For Al3GaAs2P2 (Pm), we search for the strain along [010] under uniaxial stress that yields a volume per atom of 21.23 Å³, allowing a deviation of 0.03 Å³. Each trial is a calculation with PBEsol in ABINIT. Runs can be made at -4.5, -3, -1.5 and 0 %, but not at values in between or beyond these.

The search opens with a run at 0 %, and the result is 21.58 Å³. The result up to this point is too high. It is known that stretching a crystal usually gives it more volume, so the setting has to be shifted accordingly, and with -3 % the calculation gives 21.25 Å³. The result is close enough to the target value of 21.23 Å³ to fall within the tolerance, and the search is complete after two runs.